## Searching among crystals of space group I-42d for a given formation energy

The question is which of 12 crystals of space group I-42d reaches a formation energy of -0.5150 eV/atom, within 0.0300 eV/atom. We answer it by calculating one candidate after the other with r2SCAN+D4 in the unnamed plane-wave code.

The table below lists the mean atomic mass of each candidate, which is already known.

```
candidate  mean atomic mass (u)
AlGaBi2                   128.7
GaAlP2                     39.7
GaAuS2                     82.7
LiGaSe2                    58.7
Hg2SeS                    128.1
In2AsP                     83.9
AgGaS2                     60.4
Ga2SiS                     49.9
InAgSe2                    95.2
LiGaS2                     35.2
Zn2SeS                     60.4
Cd2SeS                     84.0
```

Among crystals of space group I-42d, a higher mean atomic mass has mostly gone together with a higher formation energy in earlier results, and this guides our choice.

The first candidate is Cd2SeS, and its formation energy comes out as -0.7992 eV/atom. This is too low, so we turn to a crystal with a higher mean atomic mass: InAgSe2, whose mean atomic mass is 95.2 u. It gives -0.5181 eV/atom. This is the crystal we were looking for, and the search ends here after two runs.